Objective: one of 10 crystals that contain germanium with a band gap of 1.845 eV, to within 0.050 eV. Method: WC in FLEUR, one candidate per run. Crystal structures were relaxed beforehand with PBEsol. The mean atomic mass of each candidate is known beforehand and listed below.

\begin{tabular}{lr}
\hline
candidate & mean atomic mass (u) \\
\hline
Hf3Ge3N8 (R-3m) & 62 \\
GeSnO4 (I-4m2) & 43 \\
ZrGeTe (P4/nmm) & 97 \\
Si2GeN4 (Imma) & 26 \\
NaAlGe (half-Heusler) & 41 \\
Li2Al2SiGe (P-4m2) & 28 \\
TiNbGe2 (Cmmm) & 72 \\
SiGe3 (P-4m2) & 61 \\
Ru4Si3Ge (R3) & 70 \\
ZnGeCS (Pmm2) & 46 \\
\hline
\end{tabular}

Candidates are ordered using a trend found earlier for crystals that contain germanium, in which a higher mean atomic mass mostly goes with a smaller band gap.

1. Starting with NaAlGe, the band gap is 0.188 eV.
2. The result is too low. Next is a crystal with a lower mean atomic mass: Si2GeN4, with 26 u. It gives 1.840 eV.

As this result lies within tolerance of the target value, this crystal is the one sought.